For GaInTe2 (P2/m), the share of Te replaced by Se that brings the volume per atom to 28.1 Å³ within 0.2 Å³ was sought through calculations with SevenNet-l3i5 in SevenNet 0.13.0. Only the values 0, 16.7, 50, 83.3 and 100 % can be sampled in the calculations.

The search was begun at 50 %, where 27.1 Å³ was obtained.

As the value was too low and the direction of change was not yet known, a second run was made at 16.7 %. It gave 28.2 Å³. With this, the target was reached to within the tolerance after two runs in total.